The task is to find which of 10 crystals that contain zirconium has a band gap of 3.427 eV, to within 0.100 eV. Calculations with PBE in VASP give the band gap of one candidate at a time.

For each candidate, earlier calculations already provide the formation energy. The following table summarises these values.

```json
[
  {"candidate": "Zr3HfTi2N6 (Amm2)", "formation energy (eV/atom)": -1.713},
  {"candidate": "ZrHfAlFe (F-43m)", "formation energy (eV/atom)": 0.018},
  {"candidate": "ZrTaNbN3 (C2/m)", "formation energy (eV/atom)": -1.226},
  {"candidate": "ZrTiO4 (I4_1/amd)", "formation energy (eV/atom)": -3.189},
  {"candidate": "CaZrO3 (Imma)", "formation energy (eV/atom)": -3.305},
  {"candidate": "Zr2GeSnO8 (I-42m)", "formation energy (eV/atom)": -2.483},
  {"candidate": "Zr2TiO6 (I4/mmm)", "formation energy (eV/atom)": -3.151},
  {"candidate": "ZrSiGeS6 (P2)", "formation energy (eV/atom)": -0.541},
  {"candidate": "ZrSiN2O (Cm)", "formation energy (eV/atom)": -1.726},
  {"candidate": "Zr2Si3Sb (C2/m)", "formation energy (eV/atom)": -0.525}
]
```

Earlier results for crystals that contain zirconium show that those with a higher formation energy mostly have a smaller band gap, and this guides the choice of the next candidate.

The first candidate is ZrSiN2O, and its band gap is 2.774 eV. Too low, so we pick a crystal with a lower formation energy. The choice is Zr2GeSnO8, at −2.483 eV/atom, which gives 2.280 eV. Against expectation, Zr2GeSnO8 lands further from the target. The formation energy alone does not govern the result, so we keep searching. Since the value is too low, the search moves to CaZrO3, whose formation energy is lower at −3.305 eV/atom. Its result is 3.605 eV. The last two results, joined by a straight line, reach the target at a formation energy of about −3.195 eV/atom. Next comes ZrTiO4, the closest left at −3.189 eV/atom, which gives 3.359 eV. The search ends with ZrTiO4, whose value of 3.359 eV meets the target after four runs.